Target volume per atom of Zr3VO8 (Pm-3m): scan over pressure

This search looked for the pressure at which Zr3VO8 (Pm-3m) had a volume per atom of 10.916 Å³, within 0.020 Å³. All runs used MACE-MPA-0 in MACE. Calculations were possible only at 0, 2, 4 and 8 GPa, so the search was restricted to these settings.

A first run was made at 0 GPa. It gave 10.975 Å³.
The value at that point was too high. Since pressure lowers the volume per atom, the next run used 4 GPa, which gave 10.791 Å³.
A straight line through the last two runs reached the target at about 1.3 GPa. The nearest available setting was 2 GPa, which gave 10.881 Å³.
The search ended without a match. Between 0 GPa and 2 GPa, which are neighbours among the available settings, the result crossed 10.916 Å³, yet neither value was close enough. Of the two, 2 GPa was closer with 10.881 Å³. Interpolating linearly gave an estimate of about 1.3 GPa.